Finding the strain along [100] under uniaxial stress that gives Li2ZnSnS4 (I-42m) a chosen volume per atom

The target is a volume per atom of 20.668 Å³ for Li2ZnSnS4 (I-42m), with a tolerance of 0.006 Å³. Runs with PET-OMAD-S in UPET 0.3.1 are made at different values of the strain along [100] under uniaxial stress until it is met. Calculations are available only at -1.5, -0.75, 0, +0.75 and +1.5 %.

The initial run is made at 0 % and gives 20.729 Å³. Because stretching a crystal usually gives it more volume, the search can respond to a value that is too high in a definite way. It continues with -0.75 %. That run gives 20.700 Å³. A linear estimate based on the two most recent runs gives about -1.58 %. The nearest setting available is -1.5 %, and the result there is 20.670 Å³. This result is within the tolerance. No further run is needed.